### Adjusting thickness of a film with (111) faces to reach a chosen work function in Al3Cu (Cu3Au type)

Question: at which thickness of a film with (111) faces does the work function of Al3Cu (Cu3Au type) reach 4.113 eV, within 0.010 eV? Calculations with PBE in VASP 6.6.1 are used to find out. The available settings are 4.5, 6.8, 9.1 and 11.4 Å, and no others can be run.

The first setting tried is 4.5 Å, which gives 4.241 eV.

With the first run at the end of the range and the result too high, the search can only go one way. 9.1 Å comes next and gives 4.051 eV.

Between 4.5 Å and 9.1 Å the value must cross the target. At 6.8 Å the result is 4.116 eV.

Close enough to 4.113 eV. Stopped after three runs.